# Finding the share of N replaced by P that gives YSc3In2N6 (C2/m) the wanted volume per atom

To find the share of N replaced by P that brings the volume per atom of YSc3In2N6 (C2/m) to 18.86 Å³, within a tolerance of 0.40 Å³, a sequence of PBEsol calculations was run with GPAW. In practice this question can only be addressed at 0, 33.3, 50, 83.3 and 100 %, since these are the only settings at which runs are possible.

A calculation at 33.3 % provides the starting value of 14.86 Å³. Being too low, the value calls for a second run to find the direction, and at 0 % this yields 12.18 Å³. A straight line through the last two runs reaches the target at about 83 %, and the nearest available setting, 83.3 %, gives 18.59 Å³. This value is within the tolerance of the target, so no further runs were needed, and the search was complete after three runs.